Going through crystals that contain gallium to hit a chosen formation energy

Which of these 11 crystals that contain gallium has a formation energy of −0.42 eV/atom, within 0.07 eV/atom? We find out by calculating formation energy for one candidate after another with PBE in VASP.

Here's the mean atomic mass of each candidate, which we already know:

```
candidate            mean atomic mass (u)
Ga2Cd3GeO8 (Cm)                      48.4
ScGa3B4O12 (R32)                     24.5
Ca2GaAuO4 (P4/mmm)                   51.4
Ga2BAsN4 (Pm)                        35.2
GaIn3As2N2 (Cmm2)                    74.0
GaInSnO5 (P2/m)                      47.9
Sc2Ga9Co3 (Cmcm)                     63.9
GaIn2As2N (Imm2)                     77.2
Al2Ga3SbAs4 (R3m)                    68.5
Al2GaInAs2N2 (Cmm2)                  52.0
Ho3GaCo3 (Cmcm)                     105.9
```

For crystals that contain gallium, a higher mean atomic mass has mostly gone with a higher formation energy in earlier results, so that's a useful guide here.

We start with ScGa3B4O12, and its formation energy comes out at −2.31 eV/atom. Too low. Next is GaIn2As2N, whose mean atomic mass is higher at 77.2 u, and it gives −0.03 eV/atom. From a straight line through the last two results, the target sits at about 68.2 u in mean atomic mass. Nearest of the remaining candidates is Al2Ga3SbAs4 (68.5 u), which gives −0.34 eV/atom. The linear estimate from the last two results says mean atomic mass should be about 66.3 u. We take Sc2Ga9Co3, with 63.9 u, the closest left, and get −0.45 eV/atom. That matches the target of −0.42 eV/atom within the tolerance, so this crystal is the one we wanted.